Using SevenNet-l3i5 in SevenNet 0.13.0, the formation energy is calculated for candidates from a set of 13 crystals that contain magnesium, one after another, until one reaches -1.0059 eV/atom within 0.0800 eV/atom. The table below lists the mean nearest-neighbour distance of each candidate, taken from earlier calculations.

| candidate | mean nearest-neighbour distance (Å) |
|---|---|
| Mg4Cd3O7 (R-3m) | 2.23 |
| MgBiSbO6 (P4_2nm) | 2.04 |
| RbMg2BO3F2 (R32) | 1.79 |
| Mg3Cu2O5 (I4/mmm) | 2.11 |
| Mg2ZnGeO4 (R3m) | 2.16 |
| MgIn2GeO6 (R3) | 2.00 |
| Mg2Hg3S5 (Imm2) | 2.51 |
| MgHF (P4/nmm) | 2.10 |
| Mg4Sb2O (I4/mmm) | 2.39 |
| Mg3Te2S (P3m1) | 2.64 |
| MgTaNbO6 (P-42_1m) | 2.01 |
| Mg5ZnSe6 (R3) | 2.55 |
| MgHg2SeS2 (P3m1) | 2.58 |

Earlier results for crystals that contain magnesium show that those with a larger mean nearest-neighbour distance mostly have a higher formation energy. This guides the choice of candidates.

The first calculation is made for Mg2ZnGeO4 and yields -1.7987 eV/atom.

Because the last result is too low, the search moves to a crystal with a larger mean nearest-neighbour distance, namely Mg4Sb2O (2.39 Å). The result is -0.9674 eV/atom.

That result is within the tolerance, so this is the crystal that was sought.